Target: an elastic constant C12 of 192 GPa for FeSi (P2_13), within 2 GPa. The pressure is varied, and each run is calculated with PBEsol in VASP 6.6.1. Runs can be made at 0, 4, 8, 12 and 16 GPa and at no other settings.

We start at 0 GPa and obtain 149 GPa. With the value of the first run too low at the extreme setting, the search can proceed in one direction only. It continues with 4 GPa, giving 162 GPa. A straight line through the two latest results meets the target near 13.2 GPa, so 12 GPa is run next. It gives 187 GPa. The last step went the right way but not far enough, so 16 GPa is next. It gives 199 GPa. With the target of 192 GPa falling between the results for the neighbouring settings 12 GPa and 16 GPa, and neither within tolerance, the search ends without a match. The best available setting is 12 GPa, giving 187 GPa. The target would be reached at about 13.7 GPa on a straight line between the two.